Which of 8 crystals that contain cobalt reaches a density of states near the Fermi level of 0.97 states/eV per atom, within 0.06 states/eV per atom? We answer by computing candidates in turn with LDA in GPAW. The geometries come from an earlier relaxation with PBE. Each candidate is listed with its known mean atomic mass.

| candidate | mean atomic mass (u) |
|---|---|
| CoRu (Cmmm) | 80.0 |
| AlCoMo (P31m) | 60.6 |
| Co2MoB4 (Immm) | 36.7 |
| Co2Ni2Si3Ge (Pm) | 49.0 |
| MnCoNi (P3m1) | 57.5 |
| CoMoSi (P-62m) | 61.0 |
| CoNiRuSi6 (P3m1) | 43.0 |
| Co3CuTe4 (P2/m) | 93.8 |

Previous results on crystals that contain cobalt indicate that the density of states near the Fermi level is mostly higher where the mean atomic mass is higher. The search relies on this trend.

CoNiRuSi6 is calculated first. The result is 0.39 states/eV per atom. The result is too low. We therefore pick a crystal with a higher mean atomic mass: AlCoMo, at 60.6 u. It gives 0.86 states/eV per atom. The last two results define a straight line. It meets the target at a mean atomic mass of roughly 64.7 u. We take CoMoSi (61.0 u), the nearest candidate left, and obtain 1.14 states/eV per atom. A total of three runs did not yield the wanted crystal. The search rule, together with these results, points to a mean atomic mass between 60.6 u and 61.0 u. None of the untried candidates has a mean atomic mass within these bounds. The result closest to the target was that of AlCoMo, at 0.86 states/eV per atom.